A screen of crystals that contain strontium for a chosen formation energy

Which of 12 crystals that contain strontium has a formation energy of −0.701 eV/atom, within 0.100 eV/atom? To answer this, we run MACE-MPA-0 calculations in MACE 0.3.16, one candidate at a time.

The table below lists the volume per atom for each candidate, taken from earlier calculations.

```
candidate   structure  volume per atom (Å³)
SrLi2Nb2S7     I4/mmm                20.438
SrAsNO2        P4/mmm                11.900
SrCaZr2O6       Fm-3m                14.592
SrSi2       CdI2 type                23.319
Ba2Sr7          P-3m1                56.016
BaSr2Ti3O9     P4/mmm                12.544
BaSrTi2O6      P4/mmm                12.679
Sr2HfRuO6      P4/mmm                13.461
SrGe4          I4/mmm                23.339
SrGe6N8          Imm2                14.126
SrNbAl2O6         R32                10.529
Sr2HgBi2         Ibam                36.749
```

Among crystals that contain strontium, a larger volume per atom mostly goes with a higher formation energy, according to earlier results. This guides which candidate I pick next.

For the first candidate, SrNbAl2O6, we obtain −2.785 eV/atom. With the result below the target, we turn to a larger volume per atom. The candidate Sr2HgBi2 has a volume per atom of 36.749 Å³ and gives −0.658 eV/atom. The result falls within the tolerance, so this is the crystal the search is after.